Among 10 crystals that contain aluminium, one with an elastic constant C11 of 314.1 GPa, within 9.0 GPa, is sought. Candidates are calculated one at a time with SevenNet-0 in SevenNet.

Earlier calculations give the mean nearest-neighbour distance of each candidate, as listed below.

```
candidate   structure  mean nearest-neighbour distance (Å)
Hf6AlC7          R-3m                               2.2882
Al8Co          I4/mmm                               2.6759
LuAlO3            R3m                               1.9375
LuSc2AlO6       P-6m2                               2.0199
ScAl4GaN6        P3m1                               1.9271
Sc3Al2InN6       P3m1                               2.0100
AlCoAgRu        F-43m                               2.6593
La2AlInO6         R-3                               2.0522
Li5Al4          P-3m1                               2.7360
AlAuSe2      P6_3/mmc                               2.4774
```

Earlier results for crystals that contain aluminium show that those with a larger mean nearest-neighbour distance mostly have a lower elastic constant C11, and this guides the choice.

First up is Al8Co, with a result of 81.3 GPa. The result is too low. Next is La2AlInO6, whose mean nearest-neighbour distance is smaller at 2.0522 Å, and it gives 240.9 GPa. Since the value is too low, ScAl4GaN6 follows, with its smaller mean nearest-neighbour distance of 1.9271 Å. The result is 311.4 GPa. ScAl4GaN6 gives 311.4 GPa, close enough to 314.1 GPa, after three runs in all.